Using PET-OMat-S in UPET, we look for the biaxial strain in the (001) plane at which the mean nearest-neighbour distance of SiGe2Sn (Cm) comes to 2.5075 Å, with a tolerance of 0.0010 Å. The calculations are possible at -1, 0, +1 and +2 % and at no other setting.

The search starts at +1 %, where the result is 2.4979 Å. The current value is too low, and stretching a crystal usually moves its atoms apart. The next setting is therefore +2 %. It returns 2.5078 Å. This lies within the tolerance of the target, so the search ends after two runs.